Using PET-MAD-S 1.6 in UPET, we searched for the strain along [010] under uniaxial stress that brings the uniaxial stress of WP2 (Cmc2_1) to -6.9 GPa, with a tolerance of 0.7 GPa. The calculations could only be carried out at -2, -1, +1 and +2 %, so the answer has to be read from these settings.

At +2 %, the first calculation returned 6.6 GPa. The value obtained so far was too high, and since more stretching needs more tensile stress, the search moved to +1 %, which gave 3.3 GPa.

A straight line through the last two runs reaches the target at about -2.1 %. The nearest available setting is -2 %, and the run there gave -7.1 GPa. This lies within the tolerance, so the search ended here after three runs.